Selecting crystals that contain sodium by their minimum direct gap

We looked for a minimum direct gap of 3.345 eV, within 0.200 eV, among 11 crystals that contain sodium. One candidate at a time was calculated with PBE in SIESTA 5.4.2. The geometries come from an earlier relaxation with PBEsol. For all candidates, the mean atomic mass is known in advance, as listed below.

```json
[
  {"candidate": "NaLiNb2O6 (R3)", "mean atomic mass (u)": 31},
  {"candidate": "Cs2NaInF6 (Fm-3m)", "mean atomic mass (u)": 52},
  {"candidate": "NaTaNbAgO6 (R3)", "mean atomic mass (u)": 50},
  {"candidate": "Na2H2SO (Pm)", "mean atomic mass (u)": 16},
  {"candidate": "Na3Li2F5 (R-3m)", "mean atomic mass (u)": 18},
  {"candidate": "NaLiB2Cl8 (Amm2)", "mean atomic mass (u)": 28},
  {"candidate": "Na2Ag3Cl5 (C2/m)", "mean atomic mass (u)": 55},
  {"candidate": "Na2PtH4 (I4/mmm)", "mean atomic mass (u)": 35},
  {"candidate": "NaLaZr2O6 (P4/mmm)", "mean atomic mass (u)": 44},
  {"candidate": "NaNbO3 (Cmcm)", "mean atomic mass (u)": 33},
  {"candidate": "NaLaW2Se8 (I-4)", "mean atomic mass (u)": 97}
]
```

In earlier results for crystals that contain sodium, crystals whose mean atomic mass is higher mostly have a smaller minimum direct gap. We rely on this trend when selecting candidates. The first candidate was Na3Li2F5, with a minimum direct gap of 6.941 eV. Since the value was above the target, we chose a crystal with a higher mean atomic mass. The choice was Na2Ag3Cl5, at 55 u, which gave 2.065 eV. The last two results define a straight line that reaches the target at a mean atomic mass of about 45 u. The nearest remaining candidate, NaLaZr2O6 with 44 u, gave 3.281 eV. It is therefore the crystal that was looked for. The search required three runs.